Among 11 crystals that contain tellurium, a crystal with a formation energy of −1.0446 eV/atom is sought, with a tolerance of 0.0300 eV/atom. Each candidate is calculated in turn, using r2SCAN+D3(BJ) in GPAW. Each candidate's mean atomic mass is already available. The values are given below.

| candidate | mean atomic mass (u) |
|---|---|
| Ga2TeSe (Pm) | 87 |
| Ti4Te3Se3S2 (P3m1) | 73 |
| W4Te7Se (Pm) | 142 |
| NbTlTe2Se2 (P-6m2) | 118 |
| InSbTe2S (R3m) | 105 |
| GaBi5Te5Se4 (P3m1) | 138 |
| Hf2SnTe2Se4 (P3m1) | 116 |
| As2Te2S (Cm) | 87 |
| Ga5InTe6 (Cm) | 102 |
| Nb4TeSe4S3 (P3m1) | 76 |
| MgCdTe2 (P-4m2) | 98 |

Earlier results for crystals that contain tellurium show that those with a higher mean atomic mass mostly have a higher formation energy. This guides the choice of candidates.

The first calculation is for Ga2TeSe. It yields a formation energy of −0.5429 eV/atom. Since the result is too high, Ti4Te3Se3S2 is chosen next for its lower mean atomic mass of 73 u. It yields −1.1871 eV/atom. Line through the last two results: mean atomic mass ≈ 76 u. Nearest candidate left is Nb4TeSe4S3 at 76 u. It gives −1.0267 eV/atom. After three runs, Nb4TeSe4S3 is found to meet the target, with −1.0267 eV/atom.